Question: at which biaxial strain in the (001) plane does the mean nearest-neighbour distance of NaMnO2 (P-1) reach 2.060 Å, within 0.001 Å? We answer it with calculations using MACE-MPA-0+D3(BJ) in MACE. The available settings are -3, -2, -1 and 0 %. There are no runs at any other setting.

The first calculation, at 0 %, yields 2.068 Å. Current value: too high. The physics says that stretching a crystal usually moves its atoms apart, so the next setting is -2 %, and it yields 2.052 Å. A straight line through the last two runs reaches the target at about -1.0 %. The nearest available setting is -1 %, which gives 2.060 Å. Inside the tolerance. The search finishes after three runs.